### Search for the pressure that gives SnTe (rock salt) the wanted density

Calculations with PBE (unnamed code) were used to establish which pressure brings the density of SnTe (rock salt) to 8.3 g/cm³, with a tolerance of 0.1 g/cm³. Only the settings -1, 0, 0.9, 22.5 and 30 GPa were accessible in the calculations.

At 0 GPa, the initial value is 6.2 g/cm³. Because pressure raises the density, a result that is too low points to 0.9 GPa as the next setting. That run gives 6.3 g/cm³. Next, 22.5 GPa is chosen as the available setting nearest to 18.90 GPa, where a straight line through the last two results meets the target. It gives 8.3 g/cm³. With this value inside the tolerance, the search is complete.